To find the pressure that gives GaInAg2S4 (I-4) a volume per atom of 22.88 Å³ (within 0.07 Å³), we ran a series of PBE calculations in VASP. For this question, the choice is limited to 0, 1, 2 and 4 GPa, since those are the only settings at which runs are possible.

The first run, at 0 GPa, gives 23.64 Å³. At this point the result is too high. It is known that pressure lowers the volume per atom. Following that, the next run uses 2 GPa, and the value there is 22.87 Å³.

This is acceptably close to the target of 22.88 Å³, so the search is complete. By interpolation between the runs, the value would hit 22.88 Å³ exactly at roughly 1.97 GPa.